For NbW6 (Fmmm), the aim is to locate the strain along [100] under uniaxial stress at which the mean nearest-neighbour distance equals 2.716 Å within 0.001 Å. The runs below were done with PBEsol in VASP. Calculations for this entry are available only at -3, -2, -1 and 0 %.

A first calculation at -2 % returns 2.719 Å. Given that stretching a crystal usually moves its atoms apart, a result that is too high calls for a move toward -3 %. The run there gives 2.716 Å. The value is close enough to the target of 2.716 Å, which ends the search after two runs.